### Determination of the strain along [111] under uniaxial stress required for a given uniaxial stress of BeTe (zinc blende)

The question is at which strain along [111] under uniaxial stress the uniaxial stress of BeTe (zinc blende) reaches 0.9 GPa, within 0.1 GPa. It is answered by calculations with CHGNet 0.3.0+D3(BJ) in the chgnet package. At settings other than -1, -0.5, +0.5 and +1 %, no runs could be done.

The first run, at +0.5 %, gives 0.6 GPa.

It is known that more stretching needs more tensile stress. With the current value too low, the search therefore moves to +1 %, where the result is 0.9 GPa.

The deviation from the target is now within the tolerance, and the search is concluded.